Among 11 crystals that contain phosphorus, one with a band gap of 2.32 eV, within 0.09 eV, is sought. The band gap is obtained with LAK in VASP, one candidate per run. The following values of the mean nearest-neighbour distance come from earlier calculations on the candidates.

| candidate | structure | mean nearest-neighbour distance (Å) |
|---|---|---|
| TaNbP2O10 | P4mm | 1.598 |
| Al5AsP4 | I-4m2 | 2.394 |
| In5AsP4 | I-4m2 | 2.601 |
| Al2SbP | P-4m2 | 2.499 |
| Al2GaInP4 | Pm | 2.398 |
| In5As2P3 | I-4m2 | 2.618 |
| In4SbAsP2 | R3m | 2.650 |
| MoP | WC type | 2.473 |
| Al3GaAs2P2 | Pm | 2.404 |
| BaPbPBr | Pmm2 | 2.949 |
| GaIn3As3P | Pmm2 | 2.592 |

The candidates are crystals that contain phosphorus. For such crystals that contain phosphorus, earlier results link a larger mean nearest-neighbour distance with a smaller band gap in most cases. The choice relies on this link.

1. Al2SbP is calculated first and gives 1.25 eV.
2. The result is too low, so the next candidate has a smaller mean nearest-neighbour distance: Al5AsP4, at 2.394 Å. It gives 2.27 eV.

This crystal is the one that was looked for, and the search ends here.